**Finding the pressure that gives Li2O (antifluorite) the wanted mean nearest-neighbour distance**

The goal is a mean nearest-neighbour distance of 2.00 Å for Li2O (antifluorite), within 0.01 Å. We vary the pressure and calculate each setting with PBE in CP2K. We can run the calculations only at 0, 2.5, 5 and 10 GPa.

We begin with 5 GPa, which gives 1.98 Å.

So far the result is too low. We know that pressure usually brings the atoms closer together, so the next run uses 2.5 GPa and gives 2.00 Å.

The result falls within the tolerance, and we stop after two runs.